Finding the strain along [010] under uniaxial stress that gives W3MoSi6Ge2 (Pm) a target mean nearest-neighbour distance

For W3MoSi6Ge2 (Pm), I want the strain along [010] under uniaxial stress that puts the mean nearest-neighbour distance at 2.5886 Å, within 0.0006 Å. The runs use MACE-MPA-0 in MACE. I could only run the calculations at 0, +1, +2 and +3 %.

The first run, at 0 %, gives 2.6003 Å. At the extreme setting used first, the computed value is too high. The remaining settings lie on a single side, and +1 % is taken next. It gives 2.5973 Å. I move further in the same direction to +2 %, since the last step was not enough. This gives 2.5931 Å. A straight line through the last two runs reaches the target at about +3.1 %. The nearest available setting is +3 %, which gives 2.5889 Å. With this, the search is done. The result is within the tolerance, and it took four runs.